Finding the pressure that gives ZrNi2 (cubic Laves) a desired mean nearest-neighbour distance

Suppose we need the mean nearest-neighbour distance of ZrNi2 (cubic Laves) to be 2.543 Å, within 0.001 Å. Calculations with PBEsol in VASP tell us which pressure achieves this. Calculations are available only at the following settings: 0, 1.5, 3 and 6 GPa.

We begin at 0 GPa and obtain 2.569 Å. The value so far is too high. Since pressure usually brings the atoms closer together, the next setting to try is 1.5 GPa, which gives 2.563 Å.

From a linear estimate based on the last two runs, the target should be reached near 6.5 GPa. The closest setting we can use is 6 GPa, and it yields 2.543 Å. This is within the tolerance, so the search ends here after three runs.